### Matching a wanted mean nearest-neighbour distance across crystals of space group Imm2

Goal: a mean nearest-neighbour distance of 2.61 Å, within 0.03 Å, among 13 crystals of space group Imm2. Candidates are calculated singly with PBE+D4 in CP2K 2026.2.

Known values of the mean atomic mass for the candidates are listed here.

| candidate | mean atomic mass (u) |
|---|---|
| AlIn2Sb2As | 96 |
| ZnCd2Te2S | 96 |
| NaGaCuS3 | 42 |
| Al3GaInP5 | 42 |
| NaLiC2 | 13 |
| Ga3SbPN | 63 |
| Al2GaAs3 | 58 |
| B4PN3 | 15 |
| AlGa3InSb5 | 96 |
| HgO | 108 |
| Zn2CdO3 | 49 |
| AlGa2SbAs2 | 73 |
| In3SbPN | 85 |

For crystals of space group Imm2, earlier results link mean atomic mass and mean nearest-neighbour distance: where the mean atomic mass is higher, the mean nearest-neighbour distance is mostly larger. This trend guides the choice. The calculation for AlGa2SbAs2, the first candidate, gives 2.51 Å. The result is too low. With a higher mean atomic mass of 85 u, In3SbPN is next and gives 2.45 Å. The rule of thumb fails for In3SbPN, whose result moved away from the target. The mean atomic mass is therefore not the only thing that counts. To bring the value up, a crystal with a higher mean atomic mass is needed. AlIn2Sb2As, with a mean atomic mass of 96 u, gives 2.62 Å. This crystal is the one sought, and the search ends.